Using VASP 6.6.1 with PBE, we search for the biaxial strain in the (010) plane that brings the mean nearest-neighbour distance of InAgSeS (I2_12_12_1) to 2.571 Å within 0.001 Å. The accessible settings are restricted to -1, 0, +1 and +2 %.

A first calculation at 0 % yields 2.561 Å. The result so far is too low. Given that stretching a crystal usually moves its atoms apart, +1 % is run next and yields 2.566 Å. The linear estimate is about +2.0 %. Its nearest available setting, +2 %, returns 2.571 Å. This meets the target of 2.571 Å within tolerance, ending the search after three runs.